The task is to find, among 11 crystals that contain iodine, a crystal whose volume per atom is 29.2 Å³, to within 0.9 Å³. Each candidate is calculated in turn with PBEsol in the unnamed code.

The mean atomic mass is already known for every candidate and is listed in the table below.

| candidate | structure | mean atomic mass (u) |
|---|---|---|
| CsGeI3 | cubic perovskite | 117.25 |
| Cs2PdI6 | Fm-3m | 125.96 |
| NaI | rock salt | 74.95 |
| Cs2GePbI4Br2 | I4/mmm | 121.31 |
| Na2IF | R-3m | 47.97 |
| LiTlIBr | R3m | 104.53 |
| RbPbI2Br | P4/mmm | 125.27 |
| Cs2GePbI6 | Fm-3m | 130.71 |
| Cr5P4I4 | P3m1 | 68.58 |
| GaI3O9 | P6_3 | 45.72 |
| Ba2SrPbI2Cl2F4 | Pm | 80.85 |

In earlier results for crystals that contain iodine, the mean atomic mass and the volume per atom have mostly risen together, so that a higher mean atomic mass usually means a larger volume per atom. We follow this pattern when choosing the next candidate. The search starts with CsGeI3, which gives 39.7 Å³. Too high. Ba2SrPbI2Cl2F4, with a lower mean atomic mass of 80.85 u, comes next. It yields 24.4 Å³. As the value falls short of the target, a crystal with a higher mean atomic mass is chosen next. This is LiTlIBr, at 104.53 u, and the result is 29.7 Å³. This matches the target within the tolerance, so this crystal is the one we were looking for.